**Screening of crystals of space group Pmmm for a wanted density**

The search concerns 9 crystals of space group Pmmm, of which one with a density of 5.6 g/cm³ (within 0.2 g/cm³) is wanted. Each density is calculated separately with PBE in VASP. The table below gives the mean atomic mass, which is known beforehand for each candidate.

```
candidate  mean atomic mass (u)
Na3H                      17.49
Ge5Sn                     80.31
In                       114.82
SnO3                      41.68
Hf3MoSi                  131.90
AlN                       20.49
Hf3F                     138.62
BAs                       42.87
As                        74.92
```

It is known from earlier results for crystals of space group Pmmm that the density is mostly higher when the mean atomic mass is higher. The search is directed accordingly.

Na3H is calculated first and yields 1.0 g/cm³.

The value lies below the target. The next candidate, Ge5Sn, has a higher mean atomic mass (80.31 u) and yields 6.3 g/cm³.

A mean atomic mass of about 72.01 u is estimated for the target by a straight line through the last two points. As, with 74.92 u, comes nearest and yields 5.5 g/cm³.

This crystal matches the target of 5.6 g/cm³, and the search is stopped.